Here is how I found the share of P replaced by As at which Mg2GeSnP4 (I-4) has a mean nearest-neighbour distance of 2.426 Å, to within 0.005 Å. All runs were done with r2SCAN in the unnamed plane-wave code. I should add that I can only run the calculations at 0, 25, 50, 75 and 100 % and at nothing in between.

The first run, at 0 %, gave 2.411 Å. Since the starting run sat at the extreme end of the range and its result was already too low, the search could only move the other way. I tried 50 % next and got 2.443 Å. Drawing a straight line through the last two results puts the target at roughly 23 %. The closest setting I could use was 25 %, and there the result was 2.423 Å. Since this lies within the tolerance, the search was complete after three runs.